To find which of 15 crystals of three elements reaches a mean nearest-neighbour distance of 2.1149 Å (within 0.0400 Å), candidates were run one by one with PBEsol in VASP 6.6.1.

The mean atomic mass of every candidate is already known and is listed below.

\begin{tabular}{lr}
\hline
candidate & mean atomic mass (u) \\
\hline
Ni3Mo2P (P6\_3/mmc) & 66.49 \\
GePb2S3 (P3m1) & 97.20 \\
Ni6SiGe (P4/mmm) & 56.61 \\
Tl3SbO3 (R3m) & 111.84 \\
ScAgO2 (R3m) & 46.21 \\
Nb2CN (Fd-3m) & 52.96 \\
VW2Si3 (Cm) & 83.81 \\
MgNiBi (half-Heusler) & 97.33 \\
Co2Rh3Ru7 (P-62m) & 94.51 \\
GeSn2N4 (P2\_1/m) & 52.30 \\
Ga4Sb3P (Pmm2) & 84.39 \\
RbSbF6 (R-3) & 40.15 \\
B3Sb2P (Cmc2\_1) & 51.15 \\
AlBiO4 (P3\_221) & 49.99 \\
La2TeS (P4/mmm) & 109.37 \\
\hline
\end{tabular}

Within crystals of three elements, the mean atomic mass and the mean nearest-neighbour distance have tended to rise together: those with a higher mean atomic mass mostly have a larger mean nearest-neighbour distance. This informs the choice.

Run 1: Ni3Mo2P, with 2.4118 Å.

With the result too high, the search moves to ScAgO2, whose mean atomic mass is 46.21 u, a lower value. It yields 2.1036 Å.

Target of 2.1149 Å met. This crystal is the one the search was after.